At which biaxial strain in the (001) plane does the mean nearest-neighbour distance of Li2GeO3 (Cmc2_1) reach 1.795 Å, within 0.001 Å? Calculations with PBEsol in Quantum ESPRESSO answer this. Calculations can be done at -2.4, -1.6, -0.8 and 0 % and at no other setting.

The search begins at 0 %, with a result of 1.809 Å.

It is known that stretching a crystal usually moves its atoms apart. With the current value too high, the search continues at −1.6 %, which yields 1.799 Å.

By a linear estimate from the last two runs, the target lies at about −2.24 %. The next run is at −2.4 %, the nearest available setting, and gives 1.795 Å.

This is within the tolerance, and the search ends.

The following table gives each of these runs in order of execution.

| strain (%) | mean nearest-neighbour distance (Å) |
|---|---|
| 0 | 1.809 |
| −1.6 | 1.799 |
| −2.4 | 1.795 |